Using r2SCAN in the unnamed code, we calculate the effective electron mass of 12 crystals of space group Cm one by one until a value of 0.16 mₑ, within 0.03 mₑ, is found. The calculations start from structures that had been relaxed with PBEsol.

The band gap of each candidate is known from earlier calculations and is listed in the following table.

```
candidate,band gap (eV)
Al2GaInSe6,0.940
AlInO3,2.429
Sc5InO9,3.912
LuGaO3,2.343
Zn4Cd3SnO8,0.909
MnCdSe2,1.533
AlGa4SbAs4,0.833
AlGaIn2As3P,0.990
Si5SnC6,1.204
LuAl2GaO6,3.868
Al2In4As3P3,1.257
YSc2GaSiO8,3.947
```

Earlier results for crystals of space group Cm show that those with a larger band gap mostly have a larger effective electron mass. This tendency guides the choice among the candidates.

The search begins with LuGaO3. Its effective electron mass is 0.33 mₑ.

Since the result is too high, the next candidate should have a smaller band gap. We choose MnCdSe2, with 1.533 eV, and obtain 0.18 mₑ.

The search thus ends with this crystal, which meets the target within the tolerance.